## Which of the crystals that contain fluorine reaches a target minimum direct gap

Which of 16 crystals that contain fluorine has a minimum direct gap of 2.752 eV, within 0.300 eV? The minimum direct gap is calculated for one candidate at a time, with G0W0@PBE in VASP. The structures used here come from an earlier relaxation with r2SCAN. The known values of the mean atomic mass for all candidates are as follows.

```
candidate	mean atomic mass (u)
LiAsF6 (R-3)	24.5
InF3 (ReO3 type)	43.0
CaPbF6 (Fm-3m)	45.2
KF (rock salt)	29.0
Rb2GeF6 (Fm-3m)	39.7
K2SiF6 (Fm-3m)	24.5
CsBiF4 (R-3m)	69.6
KCdF3 (cubic perovskite)	41.7
BaGeF6 (R-3m)	40.5
Rb2SiF6 (Fm-3m)	34.8
CdF2 (fluorite)	50.1
BiF3 (Fm-3m)	66.5
CaF2 (Pmc2_1)	26.0
HgF2 (fluorite)	79.5
RbZnCO3F (P-6m2)	32.8
CsHgF3 (cubic perovskite)	78.1
```

Earlier results for crystals that contain fluorine show that those with a higher mean atomic mass mostly have a smaller minimum direct gap. This guides the choice of candidates. We start with Rb2GeF6, which gives 10.670 eV. Too high. A higher mean atomic mass should help, so HgF2 (79.5 u) comes next and yields 2.650 eV. This crystal meets the target within the tolerance, which ends the search after two runs.